## The surface energy of films with (11-20) faces and the choice of a crystal

Here the search runs over 11 films with (11-20) faces. The aim is a surface energy of 0.42 J/m², within 0.10 J/m², and each candidate is calculated separately with PBEsol in GPAW. The following table gives, for each candidate, the mean nearest-neighbour distance obtained in earlier calculations.

<table>
<tr><th>candidate</th><th>crystal structure</th><th>film</th><th>mean nearest-neighbour distance (Å)</th></tr>
<tr><td>TaN(11-20)</td><td>WC type</td><td>8.8 Å</td><td>2.1455</td></tr>
<tr><td>NaCrSe2(11-20)</td><td>R-3m</td><td>7.4 Å</td><td>2.5466</td></tr>
<tr><td>NaAgBrCl(11-20)</td><td>R3m</td><td>8.1 Å</td><td>2.6380</td></tr>
<tr><td>Sn2PbS3(11-20)</td><td>P-3m1</td><td>8.2 Å</td><td>2.6422</td></tr>
<tr><td>Al2Ga2PdGe(11-20)</td><td>R3m</td><td>4.3 Å</td><td>2.5308</td></tr>
<tr><td>VSe(11-20)</td><td>NiAs type</td><td>7.3 Å</td><td>2.4697</td></tr>
<tr><td>LiInTe2(11-20)</td><td>P3m1</td><td>11.3 Å</td><td>2.7031</td></tr>
<tr><td>Zr2Al(11-20)</td><td>P6_3/mmc</td><td>7.3 Å</td><td>2.8320</td></tr>
<tr><td>CoPd(11-20)</td><td>WC type</td><td>6.6 Å</td><td>2.4287</td></tr>
<tr><td>V2C(11-20)</td><td>CdI2 type</td><td>5.7 Å</td><td>1.9645</td></tr>
<tr><td>K4TeSe(11-20)</td><td>R-3m</td><td>8.3 Å</td><td>3.2592</td></tr>
</table>

Among films with (11-20) faces, a larger mean nearest-neighbour distance has mostly gone together with a lower surface energy in earlier results, and the search makes use of this. The search starts with CoPd(11-20). Its surface energy is 2.15 J/m². The result lies above the target. We therefore turn to a crystal with a larger mean nearest-neighbour distance, namely Zr2Al(11-20) (2.8320 Å), and obtain 1.88 J/m². This is too high, so the next candidate should have a larger mean nearest-neighbour distance: K4TeSe(11-20), with a mean nearest-neighbour distance of 3.2592 Å. It gives 0.24 J/m². After three runs, the search stops here with nothing found. Read together with the rule that guided the choice of candidates, the results place the mean nearest-neighbour distance of the wanted crystal between 2.8320 Å and 3.2592 Å. No candidate that remains untried has a mean nearest-neighbour distance in that interval, and the nearest value obtained was 0.24 J/m², for K4TeSe(11-20).